PBEsol calculations in CP2K are used to find the pressure that gives Ru (hcp) a density of 12.53 g/cm³. A result within 0.01 g/cm³ counts as a match. Only 0, 2, 4 and 8 GPa can be used as settings.

Starting at 2 GPa gives a value of 12.51 g/cm³. The value so far is too low. It is known that pressure raises the density. The next setting is therefore 8 GPa. It gives 12.71 g/cm³. Between 2 GPa and 8 GPa the value crosses the target. 4 GPa is chosen from that interval. The result there is 12.57 g/cm³. Between 2 GPa and 4 GPa there is no further setting. The target of 12.53 g/cm³ lies between their two results. Each misses it by more than the tolerance. The closer is 2 GPa, giving 12.51 g/cm³. A linear estimate places the target near 2.7 GPa.

The table below lists every run in chronological order.

| pressure (GPa) | density (g/cm³) |
|---|---|
| 2 | 12.51 |
| 8 | 12.71 |
| 4 | 12.57 |